For MoSeS (R3m), we search for the pressure that brings the lattice parameter a to 3.206 Å. A result within 0.002 Å counts as a match. The method is PBE+D3(BJ), and the program is GPAW. The runs are limited to 0, 1, 2, 3 and 4 GPa.

At 2 GPa, the first run gives 3.198 Å.

It is known that pressure usually shortens the lattice parameters. The current value is too low, so the next setting was 0 GPa. This run gave 3.215 Å.

From the last two runs, a straight line puts the target near 1.1 GPa. We use 1 GPa, which is nearest. This gives 3.206 Å.

So the target of 3.206 Å is met within the tolerance. It took three runs.